Goal: find the number of layers that brings the band gap of WSeS (P6_3mc) to 0.413 eV, give or take 0.090 eV. Method: vdW-DF-cx, code: VASP. The crystal structures were relaxed beforehand with PBE+D3(BJ), not with the method used for these values. Calculations can be done at 1, 2, 3 and 4 layers, and at no other setting.

Starting point: 2 layers, which gives 1.028 eV. Above target. To learn which way the value moves, we run at 1 layer as well and obtain 1.789 eV.

The value moved away from the target, so we switch sides and run at 3 layers. The result is 0.421 eV. This is close enough to the target of 0.413 eV, and the search stops after three runs.